### Finding a target formation energy among crystals that contain indium

I am searching 10 crystals that contain indium for a formation energy of −0.978 eV/atom, within 0.040 eV/atom, calculating one candidate at a time with r2SCAN in the unnamed code.

The table below gives the mean atomic mass of each candidate, which I already had.

```
candidate      structure  mean atomic mass (u)
In2Ni3Bi2           C2/m                 117.7
InRuSn4           I4/mcm                 115.1
Al3Ga2InAs2P4         Cm                  50.7
Al2InB3SbAs5          Cm                  58.1
ScInN2            Pmn2_1                  46.9
Ga2InCuO4          P-6m2                  47.7
MgGaInTe4            I-4                 102.7
La2Ga5In5Co        I-4m2                  96.9
In2BiAs            I-42d                 128.4
GaInS3          P6_3/mmc                  56.1
```

From what I have seen before for crystals that contain indium, the mean atomic mass and the formation energy tend to rise together. I pick candidates on that basis. Starting with In2BiAs, I get a formation energy of −0.216 eV/atom. The result is above the target, so I picked La2Ga5In5Co, with a lower mean atomic mass of 96.9 u. Result: −0.329 eV/atom. Too high. I moved to GaInS3, whose mean atomic mass is lower (56.1 u), and got −0.669 eV/atom. To bring the value down I chose ScInN2, whose mean atomic mass of 46.9 u is lower. Its result is −0.971 eV/atom. Close enough to −0.978 eV/atom. This is the one.